The question is at which pressure the volume per atom of Li2TaNbO6 (R3) reaches 10.22 Å³, within 0.05 Å³. Calculations with PET-MAD-S 1.6 in UPET 0.3.1 answer it. Calculations are available only at 0, 3, 6, 9 and 12 GPa.

A first calculation at 3 GPa yields 10.72 Å³. The current value is too high. From physics, pressure lowers the volume per atom. The search therefore moves to 9 GPa. This run gives 10.19 Å³. The target of 10.22 Å³ is met at 9 GPa, with 10.19 Å³.